Here, 10 crystals that contain nickel are candidates. One of them should have a volume per atom of 12.52 Å³, within 0.06 Å³. The candidates are calculated one by one with PET-OMat-S, using UPET. The mean atomic mass of each candidate is available beforehand. It is shown here.

```
candidate    structure  mean atomic mass (u)
MgNi2RhC        P4/mmm                    51
Zn3Ni2Cu        P4/mmm                    63
Ni4Cu5Sn3         P3m1                    76
FeNi7Pt6        P4/mmm                   117
Ni2Ru2SiGe        P3m1                    70
Ni3Pd5            Cmm2                    89
TiAlCoNi          Pmmm                    48
ZrNi7Si8          Cmmm                    45
Al2NiCu        Heusler                    44
Ni2Cu3PtIr3       P31m                   120
```

It has been found for crystals that contain nickel that, where the mean atomic mass is higher, the volume per atom is mostly larger as well. This guides the search.

The first choice is TiAlCoNi, with a result of 12.64 Å³. The result is too high. A lower mean atomic mass is therefore sought. Al2NiCu is chosen (44 u), and it gives 12.52 Å³. With this crystal, the search is complete after two runs.